Goal: find the strain along [001] under uniaxial stress at which GeO2 (P4_2/mnm) has a minimum direct gap of 1.724 eV within 0.020 eV, using PBEsol calculations in Quantum ESPRESSO 7.5. Runs are possible only at -1, 0, +1 and +2 %.

A first calculation at 0 % returns 1.610 eV. One point cannot show which way raises the value, so a second run is made at +1 %: 1.505 eV. Drawing a straight line through the last two points puts the target near -1.1 %, so -1 % comes next and gives 1.718 eV. This falls within the tolerance, so the search for 1.724 eV ends with three runs.